**Finding a crystal with a target band gap among crystals with the fluorite structure**

Here the search runs over crystals, not settings: 8 crystals with the fluorite structure, each calculated in turn with r2SCAN in the unnamed plane-wave code, until one has a band gap of 4.01 eV within 0.20 eV.

Earlier calculations give the formation energy of each candidate:

| candidate | formation energy (eV/atom) |
|---|---|
| HfO2 | -3.7209 |
| ThSi2 | 0.2358 |
| VO2 | -2.2999 |
| CeO2 | -3.7168 |
| PtSi2 | -0.4280 |
| TiO2 | -3.0481 |
| NiSi2 | -0.3515 |
| CdF2 | -2.4945 |

For crystals with the fluorite structure, earlier results suggest that the band gap is mostly smaller when the formation energy is higher. We let this guide the search.

The first candidate is PtSi2, with a band gap of 0.00 eV. Too low. We pick a crystal with a lower formation energy, HfO2 (-3.7209 eV/atom), and get 4.30 eV. A straight line through the last two results puts the target at a formation energy of about -3.4988 eV/atom. Of the crystals left, CeO2 (-3.7168 eV/atom) comes nearest, and it gives 2.20 eV. Here the search finds nothing. Going by the results and by the rule that guided the search, the formation energy of the wanted crystal should lie between -3.7209 eV/atom and -3.7168 eV/atom. No untried candidate has a formation energy in that range. Of all results, the one for HfO2 came closest, at 4.30 eV.